For Sr2TiSnO6 (I4/m), the aim is a band gap of 2.96 eV, within 0.02 eV, and the quantity to be varied is the biaxial strain in the (001) plane. The calculations were carried out at the PBE level in GPAW. Calculations are, however, available only at -2.4, -1.2, 0, +1.2 and +2.4 %, so the answer must be drawn from these settings alone.

At 0 %, the calculation yields 2.90 eV.

This is too low, and a single run does not show in which direction to proceed, so a second run is made at -2.4 %. It gives 3.10 eV.

On a linear estimate, the target should be met at approximately -0.7 %. The closest setting on offer is -1.2 %, and there the result is 3.00 eV.

Between the neighbouring settings -1.2 % and 0 % the result passes through the target of 2.96 eV, but neither setting brings it within the tolerance. The nearest result is that of -1.2 %, namely 3.00 eV. Interpolating linearly, the target would be reached at approximately -0.7 %.